Finding the share of Mg replaced by Cd that gives MgZnO2 (P3m1) a wanted mean nearest-neighbour distance

Question: what share of Mg replaced by Cd gives MgZnO2 (P3m1) a mean nearest-neighbour distance of 1.9884 Å, within 0.0020 Å? Runs at several settings with r2SCAN+rVV10 in the unnamed plane-wave code answer it. The available settings are 0, 33.3, 66.7 and 100 %. Runs at other values are not possible.

Run 1 is at 33.3 %. It gives 1.9768 Å. The value is below the target. With a single point the direction is not yet known, so we try 0 % next and get 1.9661 Å. From the last two results, a straight line meets the target at roughly 69 %. The run at 66.7 %, the closest available, gives 1.9897 Å. That is close enough to the target 1.9884 Å, and the search ends after three runs.

For reference, here are the runs described above, listed in the order they were done.

| share replaced (%) | mean nearest-neighbour distance (Å) |
|---|---|
| 33.3 | 1.9768 |
| 0 | 1.9661 |
| 66.7 | 1.9897 |